### Finding the pressure at which NbNiSi (half-Heusler) reaches a target lattice parameter a

We want to know at which pressure the lattice parameter a of NbNiSi (half-Heusler) comes to 5.555 Å, allowing 0.003 Å either way. PET-OMAD-S calculations in UPET will tell us. Keep in mind that runs exist for 0, 1.5, 3, 4.5 and 6 GPa only.

The calculation at 0 GPa comes out at 5.614 Å. The current value is too high. We know that pressure usually shortens the lattice parameters. That points to 3 GPa as the next setting, and it gives 5.583 Å.

The linear estimate from the last two runs is about 5.7 GPa. Of the available settings, 6 GPa is nearest. It gives 5.555 Å. That is close enough to the target of 5.555 Å, and we stop after three runs.